**The share of Cl replaced by Br needed for a chosen electron affinity in TiCdCl6 (single layer)**

For TiCdCl6 (single layer), which share of Cl replaced by Br brings the electron affinity to 5.67 eV, within 0.01 eV? We calculate it with PBEsol, using VASP. Any run has to use one of 0, 16.7, 50, 83.3 and 100 %. Settings in between are not available.

The first calculation is at 83.3 %, and it gives 5.55 eV. The value falls short, but one run gives no direction. At 16.7 % we get 5.66 eV. The result matches 5.67 eV within the tolerance, which ends the search after two runs.